Finding the share of Si replaced by Ge at which PtSi (Pnma) reaches the wanted density

At which share of Si replaced by Ge does the density of PtSi (Pnma) come to 12.22 g/cm³, within 0.05 g/cm³? We answer this with MACE-MPA-0 calculations in MACE. Calculations can be run at 0, 25, 50, 75 and 100 % and at no other settings.

We start at 75 % and obtain 13.02 g/cm³. The value is too high. With one run the direction is unknown, so we try 25 %, which gives 12.50 g/cm³.

Right direction, too short a step. We continue to 0 % and get 12.21 g/cm³. The result meets the target of 12.22 g/cm³ within tolerance, and the search is complete. Between the runs, linear interpolation places exactly 12.22 g/cm³ at about 0.9 %.

All runs described above, in the order made:

```
share replaced (%)  density (g/cm³)
75                            13.02
25                            12.50
0                             12.21
```